At which thickness of a film with (110) faces does the work function of Hf2TiC3 (I4/mmm) reach 4.10 eV, within 0.04 eV? I answer this question with calculations using r2SCAN in the unnamed plane-wave code. The available data are limited to the settings 4.5, 6.8, 9 and 11.3 Å.

At 11.3 Å, the starting point, the result is 4.19 eV. I began at one end of the range of settings, and the result there was too high. All remaining candidates lie on the opposite side, so the second run uses 6.8 Å. It gives 3.96 eV.

Since the target is bracketed by the runs at 6.8 Å and 11.3 Å, the next run was at 9 Å, between the two. The result is 4.09 eV. I thus arrive at 9 Å, where the value of 4.09 eV satisfies the target of 4.10 eV.